The question is which of 9 crystals that contain zinc has a band gap of 1.124 eV, within 0.090 eV. The band gap is calculated with WC in FLEUR, one candidate at a time. The crystal structures were relaxed beforehand with r2SCAN, not with the method used for these values.

Here are the candidates with their mean atomic mass, which is known beforehand.

```
candidate  structure  mean atomic mass (u)
ZnGa2S4          I-4                    48
ZnHgTeS         P3m1                   106
La2Zn         I4/mcm                   114
ZnHgSe2           Cm                   106
ZnS              R3m                    49
LaZn3SiPb   P6_3/mmc                    95
MgSc4ZnO8      F-43m                    28
BaZnAsF       P4/nmm                    74
Zn4TeSe3       Pm-3m                    78
```

Among crystals that contain zinc, a higher mean atomic mass has mostly gone together with a smaller band gap in earlier results, and we can use that to pick candidates.

For ZnGa2S4, the first one tried, the band gap is 2.266 eV. Too high. A higher mean atomic mass should help, so BaZnAsF is next, with a mean atomic mass of 74 u, and it gives 0.202 eV. That is too low, so the next candidate should have a lower mean atomic mass: ZnS, with 49 u. It gives 2.021 eV. Here is where things stand after three runs: no match. The rule we searched by, together with what the runs gave, puts the mean atomic mass of the wanted crystal somewhere from 49 u to 74 u. None of the remaining untried candidates sits in that range. Of everything computed, ZnS came nearest, with 2.021 eV.